Among 15 crystals of two elements, we look for one that reaches an elastic constant C33 of 384.8 GPa, within 20.0 GPa, calculating each candidate with CHGNet 0.3.0 in the chgnet package.

Earlier calculations give the volume per atom of each candidate, as the following table lists.

| candidate | volume per atom (Å³) |
|---|---|
| SiO2 (P4_2/mnm) | 8.0 |
| PtRu2 (CdI2 type) | 14.6 |
| ZnS (wurtzite) | 20.3 |
| NbN (I4_1md) | 11.1 |
| GaN (wurtzite) | 11.7 |
| Au3Pd (P-6m2) | 17.4 |
| CdPd (WC type) | 17.9 |
| HfO2 (P4_2/mnm) | 12.7 |
| GeO2 (P4_2/mnm) | 9.7 |
| InP (wurtzite) | 26.4 |
| WC (WC type) | 10.6 |
| CdAg (WC type) | 19.6 |
| SnO2 (P4_2/mnm) | 12.6 |
| Ga2O3 (R-3c) | 10.0 |
| Y2C (R-3m) | 23.7 |

The choice follows a trend from earlier results for crystals of two elements: those with a larger volume per atom mostly have a lower elastic constant C33.

Starting with NbN, we find an elastic constant C33 of 457.8 GPa.

Too high, so we pick a crystal with a larger volume per atom, namely HfO2 at 12.7 Å³. It yields 381.3 GPa.

With this result, the search has found the crystal it needs.